### Tuning the lattice parameter c of Sr2Hf2TeO5 (I422) by pressure

This section determines the pressure for which Sr2Hf2TeO5 (I422) has a lattice parameter c of 9.635 Å, with a tolerance of 0.009 Å. The calculations were done with VASP 6.6.1 at the r2SCAN level. Calculations are available only at the following settings: 0, 2, 4 and 6 GPa.

At 0 GPa, the calculated value is 9.760 Å.

Given that the present value is too high and that pressure usually shortens the lattice parameters, the appropriate next setting is 4 GPa. It gives 9.639 Å. The result is within the tolerance, so no further runs are needed. Total: two runs.